We seek the biaxial strain in the (001) plane that brings the mean nearest-neighbour distance of BiFeO3 (P4mm) to 2.0113 Å. The tolerance is 0.0008 Å. Calculations use rev-vdW-DF2 in VASP. Calculations are available only at 0, +1.5, +3 and +4.5 %.

We start at 0 %. This gives 1.9954 Å. The current result is too low. It is known that stretching a crystal usually moves its atoms apart. The search therefore moves to +3 %, which gives 2.0051 Å.

The last two runs suggest, by a straight line, about +4.9 %. The closest setting we can use is +4.5 %. It yields 2.0114 Å. The target is reached within the tolerance. In total, three runs were made.